The question was which of 10 crystals of two elements has a volume per atom of 38.4 Å³, within 0.7 Å³. The volume per atom had to be calculated with PBEsol+SOC in VASP 6.6.1 for one candidate at a time.

For all candidates the mean atomic mass was already available, as follows:

```
candidate           mean atomic mass (u)
InP (zinc blende)                   72.9
BaF2 (fluorite)                     58.4
ZrS2 (P-6m2)                        51.8
InAs (zinc blende)                  94.9
BaS (rock salt)                     84.7
CoO (zinc blende)                   37.5
SnS2 (CdI2 type)                    60.9
Zr2C (P6/mmm)                       64.8
CdS (wurtzite)                      72.2
CsBr (CsCl type)                   106.4
```

For crystals of two elements, earlier results indicate that the volume per atom is mostly larger where the mean atomic mass is higher. The choice of candidates followed this.

The first candidate was SnS2, for which the volume per atom came out as 23.4 Å³.

Since this falls short of the target, I turned to a crystal with a higher mean atomic mass, namely CsBr (106.4 u), and obtained 38.1 Å³.

That result identifies the crystal I was looking for, and no further candidates were examined.